The aim is to find a crystal among 14 crystals that contain zirconium whose formation energy is -2.3952 eV/atom, accurate to 0.0800 eV/atom. Candidates are run one at a time with SevenNet-0+D3(BJ) in SevenNet. The table below lists the volume per atom for each candidate, taken from earlier calculations.

```
candidate,volume per atom (Å³)
CaZrAl2O6 (R32),9.9
Sr2ZrTiO6 (I4/m),13.0
ZrPtSe4 (P2/m),22.0
Zr3HfO8 (I-42m),11.4
ZrTiSe2S2 (P3m1),20.9
ZrTiPb2O6 (P4/mcc),13.3
ZrAl2PbO6 (P4/mmm),10.3
Ba3ZrPb2O9 (P-3m1),15.8
ZrHfO4 (I4_1/a),11.3
Zr2SiSnO8 (Cmm2),11.5
ZrHf2TiO8 (I-4),10.9
Sr2ZrPbO6 (Amm2),15.1
Zr2HfTiO8 (Pmm2),10.9
SrCaZr2O6 (Amm2),14.5
```

For crystals that contain zirconium, previous results suggest that the formation energy is usually higher when the volume per atom is larger. This steers the search.

1. A first calculation, for ZrHf2TiO8, yields a formation energy of -3.4441 eV/atom.
2. The result is too low. Choosing a larger volume per atom, we take Ba3ZrPb2O9, whose volume per atom is 15.8 Å³, and get -2.3428 eV/atom.

This is the crystal in question, found after two runs.